At which pressure does the lattice parameter c of GaBP2 (P-4m2) come to 4.9908 Å, within 0.0080 Å? This was determined from PET-OMat-S calculations in UPET. It should be kept in mind that calculations are possible at 0, 5, 10, 15 and 20 GPa and at no other settings.

The first run, at 0 GPa, gives 5.1753 Å. The value so far is too high. Since pressure usually shortens the lattice parameters, the next run uses 10 GPa, which gives 5.0580 Å.

The linear estimate based on the last two points is about 15.7 GPa. Since 15 GPa is the nearest setting that can be used, it was run next and yields 5.0145 Å. A linear estimate from the last two runs puts the target at about 17.7 GPa. The closest setting available, 20 GPa, was used and gives 4.9767 Å. No available setting reaches the target of 4.9908 Å within tolerance. It is bracketed by the neighbouring settings 15 GPa and 20 GPa, of which 20 GPa is closer, with 4.9767 Å. From a straight line between the two results, the target would be met at about 18.1 GPa.